The workflow calculates the electron affinity of 11 films that contain lead, one at a time. It stops when a result lies within 0.04 eV of 3.53 eV. The calculations use PBEsol in Quantum ESPRESSO.

For each candidate, the band gap is already known from earlier calculations. The table shows these values.

```json
[
  {"candidate": "SrPbF4(001)", "crystal structure": "–", "film": "8 Å, Sr at the surface", "band gap (eV)": 4.480},
  {"candidate": "SnPb4TeSe4(11-20)", "crystal structure": "R3m", "film": "4.3 Å", "band gap (eV)": 1.278},
  {"candidate": "Pb5TeS4(110)", "crystal structure": "I4/m", "film": "13.4 Å", "band gap (eV)": 0.783},
  {"candidate": "GePb4Te4Se(11-20)", "crystal structure": "R3m", "film": "8.8 Å", "band gap (eV)": 0.753},
  {"candidate": "Pb3Te2Se(10-10)", "crystal structure": "P-3m1", "film": "11.6 Å", "band gap (eV)": 0.377},
  {"candidate": "Pb2TeSe(010)", "crystal structure": "Pmc2_1", "film": "7.5 Å", "band gap (eV)": 0.964},
  {"candidate": "Ba2PbAs2(100)", "crystal structure": "Cmc2_1", "film": "6.7 Å", "band gap (eV)": 0.428},
  {"candidate": "ZnPbS2(11-20)", "crystal structure": "R3m", "film": "3.9 Å", "band gap (eV)": 1.933},
  {"candidate": "Pb4TeSe2S(100)", "crystal structure": "I4/mmm", "film": "15.4 Å", "band gap (eV)": 0.300},
  {"candidate": "Sn4PbSe5(110)", "crystal structure": "I4/mmm", "film": "6.0 Å", "band gap (eV)": 0.553},
  {"candidate": "PbCl2(100)", "crystal structure": "Pnma", "film": "15.1 Å", "band gap (eV)": 2.831}
]
```

Earlier results cover films that contain lead. They show that a larger band gap mostly comes with a smaller electron affinity. The workflow uses this to pick candidates.

The first candidate is GePb4Te4Se(11-20). Its electron affinity comes out as 3.99 eV. The value is too high. ZnPbS2(11-20) is calculated next, because its band gap of 1.933 eV is larger. The result is 3.38 eV. The last two results define a straight line in band gap. This line meets the target near 1.643 eV. SnPb4TeSe4(11-20) is nearest to that, at 1.278 eV, and gives 3.38 eV. The target is higher than this result. The next choice is Pb2TeSe(010), whose band gap is smaller, at 0.964 eV. It gives 2.94 eV. The result for Pb2TeSe(010) moved away from the target, against the rule of thumb. So the band gap is not all that counts. The search continues. Since the value is too low, the next crystal needs a smaller band gap. Pb5TeS4(110) has a band gap of 0.783 eV. Its calculated value is 3.54 eV. Its result matches the target of 3.53 eV within the tolerance. This crystal is the one sought.